# Progress on finding the biaxial strain in the (0001) plane that gives SiO2 (P3_121) the wanted minimum optical phonon frequency

Using non-SCC DFTB in DFTB+, we searched for the biaxial strain in the (0001) plane that brings the minimum optical phonon frequency of SiO2 (P3_121) to 101 cm⁻¹, with a tolerance of 1 cm⁻¹. The set of settings we were able to run comprises 0, +0.75, +1.5 and +2.25 % and nothing else.

Our starting point was 0 %, where the calculation gave 111 cm⁻¹.

After the first run, made at an extreme of the range, came out too high, the direction of the search was fixed, and the following run at +1.5 % produced 101 cm⁻¹. The result matches the target of 101 cm⁻¹ within the tolerance, and with two runs made the search was finished.